**The effective electron mass of crystals that contain aluminium and a search for a set value**

There are 12 crystals that contain aluminium to choose from. We want one with an effective electron mass of 0.403 mₑ, give or take 0.020 mₑ. We calculate one candidate at a time with PBE in Quantum ESPRESSO.

The following table gives the minimum direct gap of every candidate, taken from earlier calculations.

| candidate | structure | minimum direct gap (eV) |
|---|---|---|
| AlPO4 | P3_221 | 5.70 |
| Al3PN2 | Cmc2_1 | 2.61 |
| LuYAl2O6 | I-42m | 3.88 |
| ScAl2In2N5 | R3m | 1.08 |
| YScAlInO6 | R3 | 3.88 |
| Sc2AlGaN4 | Pm | 2.69 |
| ScAlGa2N4 | P-4m2 | 2.42 |
| AlGaO3 | R-3c | 2.88 |
| YAlIn2N4 | I-42m | 1.38 |
| ScAlCu2O4 | P-3m1 | 2.29 |
| ScAlInN3 | P-3m1 | 1.48 |
| YAlN2 | C2/m | 2.04 |

For crystals that contain aluminium, earlier results show that the minimum direct gap and the effective electron mass mostly rise together. So a larger minimum direct gap points to a larger effective electron mass. I chose candidates with this in mind.

First we calculate LuYAl2O6. It gives 0.733 mₑ. The value is too high, so the next crystal needs a smaller minimum direct gap. We try ScAl2In2N5 (1.08 eV) and get 0.191 mₑ. A straight line through the last two results puts the target at a minimum direct gap of about 2.18 eV. Of the crystals left, ScAlCu2O4 comes closest, at 2.29 eV. It gives 0.594 mₑ. The last two results give a linear estimate of about 1.72 eV for the minimum direct gap. Among those left, ScAlInN3 is nearest, at 1.48 eV. It gives 0.396 mₑ. That matches the target of 0.403 mₑ within the tolerance. The search ends with this crystal.